Search among crystals that contain aluminium for a given maximum zone-centre phonon frequency without LO shift

Problem: which of 8 crystals that contain aluminium has a maximum zone-centre phonon frequency without LO shift of 418.44 cm⁻¹, within 10.00 cm⁻¹? The maximum zone-centre phonon frequency without LO shift is calculated with PET-OMat-S in UPET 0.3.1, one candidate at a time. Previous calculations provide the mean nearest-neighbour distance of all candidates. They are collected in the following table.

```
candidate	structure	mean nearest-neighbour distance (Å)
MnAlNiSn	F-43m	2.73
Mg2AlCuTe4	I-42m	2.68
Zr3Al2W3C4	P-3m1	2.30
AlGa2In3Sb6	C2	2.75
Al5In3Sb4P2N2	Cm	2.29
Al6Co2AgIr3	P-3m1	2.54
Al2In2SbAs3	Pm	2.55
Al5AsP4	I-4	2.39
```

In earlier results for crystals that contain aluminium, the mean nearest-neighbour distance and the maximum zone-centre phonon frequency without LO shift mostly move in opposite directions: a larger mean nearest-neighbour distance, a lower maximum zone-centre phonon frequency without LO shift. This trend guides the search among the candidates.

We start with Al6Co2AgIr3. The result is 341.18 cm⁻¹. To raise the result, Al5AsP4 is taken next, with a smaller mean nearest-neighbour distance of 2.39 Å. It gives 423.25 cm⁻¹. The tolerance is met, and the search ends with this crystal.